**Looking through crystals of space group Pm for a set maximum zone-centre phonon frequency without LO shift**

Which of 11 crystals of space group Pm has a maximum zone-centre phonon frequency without LO shift of 878.6 cm⁻¹, within 20.0 cm⁻¹? The maximum zone-centre phonon frequency without LO shift is calculated with PET-OMAD-S in UPET, one candidate at a time.

The mean atomic mass of each candidate is known in advance, as the table shows:

```
candidate    mean atomic mass (u)
ZrTi3Si3Ge                   49.0
HfSi7C8                      29.4
Ta2NbBiO10                   58.8
GaInSbN                      80.1
AlGaIn6As8                   86.6
BaCaSb4                     110.7
ZrHf3CN3                     85.1
AlGa4In3Sb8                 101.5
TaNbAs2                     105.9
Pt4Si3Ge                    117.2
PdPt3Si2Ge2                 111.6
```

The choice of candidates draws on a trend seen in crystals of space group Pm. There, a higher mean atomic mass mostly goes with a lower maximum zone-centre phonon frequency without LO shift.

1. The search opens with BaCaSb4. Its maximum zone-centre phonon frequency without LO shift is 187.4 cm⁻¹.
2. That is too low, so the next candidate should have a lower mean atomic mass. The choice is HfSi7C8, whose mean atomic mass is 29.4 u. It gives 885.0 cm⁻¹.

The result falls within the tolerance. This is the crystal the search set out to find.